You wanted to know which of the 12 crystals of space group Pmm2 that contain hydrogen has a volume per atom of 16.8 Å³, within 0.3 Å³. Since the volume per atom has to be calculated for one candidate at a time, I ran them one after another with PBEsol in GPAW.

The mean atomic mass was known beforehand for all candidates, and I have listed it in the table below.

| candidate | mean atomic mass (u) |
|---|---|
| LaGaTe2H2 | 77.64 |
| GaBiTe2H2 | 89.32 |
| V2SiSnH2 | 41.78 |
| ZrV2SnH2 | 52.31 |
| ScAlTe2H2 | 54.86 |
| YGaH2Se2 | 53.10 |
| V2SnPbH2 | 71.64 |
| ScGaTe2H2 | 61.98 |
| YGaH2S2 | 37.46 |
| ScInTe2H2 | 69.50 |
| GaInTe2H2 | 73.63 |
| YGaTe2H2 | 69.31 |

Earlier results for crystals of space group Pmm2 that contain hydrogen show that those with a higher mean atomic mass mostly have a larger volume per atom, and I used this to guide the choice.

I started with ScGaTe2H2, whose volume per atom came out at 17.5 Å³.

Since the result was above the target, I moved to ScAlTe2H2, with a lower mean atomic mass of 54.86 u, and got 16.8 Å³.

This is therefore the crystal the search was meant to find, reached after two runs.